It was to be determined which of 12 crystals that contain copper has a formation energy of 0.26 eV/atom within 0.05 eV/atom. Candidates were calculated one after the other using VASP at the PBE level. The table below gives the previously known mean atomic mass of each candidate.

| candidate | structure | mean atomic mass (u) |
|---|---|---|
| Zn8Fe3Cu2 | I-42m | 62.90 |
| Mn2ZnCu | P4/mmm | 59.70 |
| Cu3SeC | Pmmm | 56.32 |
| BeCu4O6 | R-3m | 32.65 |
| ZnCuS2 | P-4m2 | 48.26 |
| Cu4Sn4AsP3 | P-43m | 74.74 |
| MgCuW2O8 | P2 | 48.63 |
| CaCu5 | P6/mmm | 59.63 |
| CuAg2Sb | Pmm2 | 100.26 |
| Li2Cu4BiAsO8 | P4mm | 42.50 |
| Cu3AsP | Cmme | 59.31 |
| ZnInCuSb2 | Pmmm | 97.45 |

For crystals that contain copper, it was found earlier that the formation energy is mostly higher where the mean atomic mass is higher. This trend is used in selecting candidates.

The search was started with BeCu4O6. Its formation energy was found to be −0.79 eV/atom. A result below the target was obtained, so Zn8Fe3Cu2 was selected, having a higher mean atomic mass of 62.90 u. The calculation gave 0.02 eV/atom. A linear estimate from the last two results placed the target at a mean atomic mass of about 71.86 u. The nearest candidate left was Cu4Sn4AsP3 (74.74 u), which gave 0.28 eV/atom. The target of 0.26 eV/atom is thus met within the tolerance, and the search is concluded after three runs.